Question: at which strain along [0001] under uniaxial stress does GeSn (P3m1) reach a density of 5.59 g/cm³, to within 0.01 g/cm³? The answer comes from PBEsol calculations run in GPAW 26.7.0. Keep in mind that results exist only at -3.6, -2.4, -1.2 and 0 %.

We start at -3.6 %, which gives 5.67 g/cm³. So far the result is too high. We know that stretching a crystal usually lowers its density, so the search moves to -1.2 %. That run gives 5.59 g/cm³. That result is within the tolerance, which ends the search.